Searching crystals of two elements for a target maximum instantaneous d-shell moment

Among 11 crystals of two elements, we are looking for a maximum instantaneous d-shell moment of 1.55 μB, within 0.03 μB, calculating one candidate after another with PBEsol+DMFT in w2dynamics 1.1.5 on the bands of Quantum ESPRESSO 7.5. Before these calculations, we relaxed all structures with r2SCAN. DMFT describes the paramagnet at 600 K.

We already have the maximum lasting d-shell moment for all candidates from earlier work, as follows.

| candidate | structure | max. lasting moment of a d shell (μB) |
|---|---|---|
| AlNi | R-3m | 0.043 |
| Ru4W | I4/m | 0.113 |
| MoB2 | R-3m | 0.080 |
| Fe3Ge | P6_3/mmc | 1.586 |
| Nb4Cu3 | P6/mmm | 0.129 |
| FeSi2 | fluorite | 0.289 |
| AlRh | CsCl type | 0.030 |
| FeSe4 | C2/m | 0.265 |
| Pt2Mo | I4/mmm | 0.346 |
| NiO | P4_2/mmc | 1.804 |
| CoS | NiAs type | 0.275 |

We lean on earlier results for crystals of two elements, in which a larger maximum lasting d-shell moment mostly goes together with a larger maximum instantaneous d-shell moment.

1. We began with Nb4Cu3, whose maximum instantaneous d-shell moment comes out at 1.77 μB.
2. The value is too high, so we went for AlRh, which has a smaller maximum lasting d-shell moment of 0.030 μB. It gives 1.12 μB.
3. The result is below the target, so the next pick has a larger maximum lasting d-shell moment. That is Ru4W, with 0.113 μB, and it gives 1.57 μB.

So this is the crystal we were looking for, and the search ends after three runs.